Finding a crystal with a given effective hole mass among crystals that contain cadmium

To find which of 9 crystals that contain cadmium reaches an effective hole mass of 0.63 mₑ within 0.01 mₑ, candidates are calculated in turn with r2SCAN in GPAW 26.7.0.

For each candidate, the minimum direct gap has been computed before. The following table lists these values.

```
candidate         minimum direct gap (eV)
ZnIn4CdSe8 (C2)                     1.423
Cd4SiSnO8 (P2/m)                    1.334
ZnCdHgTe3 (Cm)                      0.730
ZnCd3SeS3 (Pm)                      1.618
ZnCd3Se4 (Pm)                       1.143
BeCdSeS (P3m1)                      1.562
Zn3CdSe3S (R3m)                     1.677
CdPbTe2 (P3m1)                      1.631
Cd2SeS (R3m)                        1.123
```

The search is guided by a trend seen in earlier results for crystals that contain cadmium, where a larger minimum direct gap mostly comes with a larger effective hole mass.

For Cd4SiSnO8, the first candidate, the result is 5.67 mₑ. To bring the value down toward the target, we move to a smaller minimum direct gap with ZnCdHgTe3, whose minimum direct gap is 0.730 eV. Its result is 0.15 mₑ. The value is below the target. The next candidate therefore has a larger minimum direct gap: Cd2SeS, at 1.123 eV, gives 0.29 mₑ. To raise the value toward the target, we move to a larger minimum direct gap with ZnCd3Se4, whose minimum direct gap is 1.143 eV. Its result is 0.30 mₑ. After four runs, the search ends without a match. The results so far, taken together with the rule that guided the search, indicate that the wanted crystal should have a minimum direct gap between 1.143 eV and 1.334 eV. None of the untried candidates falls in that range, however. The closest result was that of ZnCd3Se4, at 0.30 mₑ.